The aim is to identify, from 9 crystals that contain tin, a crystal whose effective hole mass equals 0.748 mₑ with a tolerance of 0.020 mₑ. Candidates are calculated one after another with LAK in VASP. The calculations employ structures relaxed in advance with PBE+D3(BJ). For each candidate, the band gap is already available from earlier calculations and is reported below.

| candidate | structure | band gap (eV) |
|---|---|---|
| Sn3Se5S | R3 | 1.015 |
| TiSn3SeS7 | P3m1 | 0.548 |
| PtSnSe2S2 | P-3m1 | 0.744 |
| PtSnSe2S2 | Pm | 0.635 |
| Hf2SnSe3S3 | Cm | 0.776 |
| ZrSn3Se8 | P-3m1 | 0.452 |
| SiSn3Se8 | P-3m1 | 0.767 |
| Hf3SnSe5S3 | P3m1 | 1.067 |
| ZrSnN2Cl2 | C2/m | 1.875 |

In the case of crystals that contain tin, earlier work shows that a larger band gap is largely associated with a larger effective hole mass, and the search is steered accordingly.

1. For the first candidate, ZrSnN2Cl2, the calculated effective hole mass is 1.697 mₑ.
2. The result is above the target, so Hf3SnSe5S3, with a smaller band gap of 1.067 eV, is calculated next and gives 0.758 mₑ.

This crystal thus satisfies the target, and the search ends after two runs in total.